## What strain along [001] under uniaxial stress gives Co3PtSi2Ge2 (Pm) the density of states near the Fermi level we are after

You wanted to know what strain along [001] under uniaxial stress brings the density of states near the Fermi level of Co3PtSi2Ge2 (Pm) to 0.313 states/eV per atom, give or take 0.005 states/eV per atom. I ran r2SCAN calculations in VASP 6.6.1 to find out. Bear in mind that the only settings available for runs are -2, -1, 0, +1 and +2 %.

To begin with I did a run at 0 % and got 0.358 states/eV per atom. Since the result is above the target and one run says nothing about the direction, I ran a second calculation at +2 %, which came to 0.315 states/eV per atom. That falls within the tolerance, so no further runs were needed.